This section records a search among 12 crystals of space group P3m1 for one with a minimum optical phonon frequency of 260.35 cm⁻¹, within 5.00 cm⁻¹. Each candidate was calculated in turn with PBEsol in VASP.

The following table shows, for every candidate, the bulk modulus known from earlier calculations.

```
candidate   bulk modulus (GPa)
HfNbV2N4                   319
TiSi3C4                    204
Cd6TeSe3S2                  52
ZnSnAsP                     62
MgZn2CdS4                   68
ZnGeAsP                     70
GaBN2                      245
ZnSiAsP                     74
CaHfS3                      72
InB2N3                     230
AuPdSnSb                   106
GaIn5SbAs5                  54
```

For crystals of space group P3m1, earlier results indicate that a higher bulk modulus mostly goes with a higher minimum optical phonon frequency, and I chose the candidates with this in mind.

For the first candidate, TiSi3C4, the minimum optical phonon frequency is 106.54 cm⁻¹. Since the result is too low, the next candidate has a higher bulk modulus. I chose GaBN2 (245 GPa), which gives 259.32 cm⁻¹. I therefore take this crystal as the answer to the search, after two runs in total.